## Selecting among crystals of three elements by density

Among 10 crystals of three elements, one is to be found whose density equals 5.172 g/cm³ within a tolerance of 0.070 g/cm³. The candidates are calculated one after another, with PBEsol in the unnamed code.

For all candidates, the mean atomic mass is known in advance. The values are as follows.

| candidate | mean atomic mass (u) |
|---|---|
| Ca3PbO (Pm-3m) | 68.7 |
| TiZnO3 (R3c) | 32.2 |
| BaTiO3 (Cm) | 46.6 |
| KNbO3 (cubic perovskite) | 36.0 |
| LiFeAs (P4/nmm) | 45.9 |
| Hf3SiO8 (Pm-3m) | 57.6 |
| KTlSe2 (I4/mcm) | 100.4 |
| CdH2O2 (P3m1) | 29.3 |
| CaFe2As2 (I4/mmm) | 60.3 |
| SrTiO3 (Cm) | 36.7 |

Among crystals of three elements, a higher mean atomic mass has mostly been found to go with a higher density. The choice of candidates is guided accordingly. The first candidate chosen is LiFeAs. Its density is calculated as 5.433 g/cm³. As the result is too high, SrTiO3 is taken next, its mean atomic mass of 36.7 u being lower. The calculation gives 5.184 g/cm³. This crystal meets the target within the tolerance, and no further candidates are examined after two runs.